## Setting the transverse strain of Cd4TeSe2S (Pmm2) by varying the strain along [010] under uniaxial stress

We seek the strain along [010] under uniaxial stress at which Cd4TeSe2S (Pmm2) has a transverse strain of 0.280 %. A deviation of 0.050 % is accepted. The transverse strain is calculated with Stillinger-Weber, using LAMMPS. Only the settings -2, -1, +1 and +2 % can be computed. Values between them are not available.

The search starts at -2 %, which gives 0.536 %. The current value is too high. We recall that a crystal that is stretched in one direction usually shrinks across it. This points to -1 % as the next setting, and the calculation gives 0.259 %. With 0.259 % at -1 %, the target is met. The search is finished after two runs.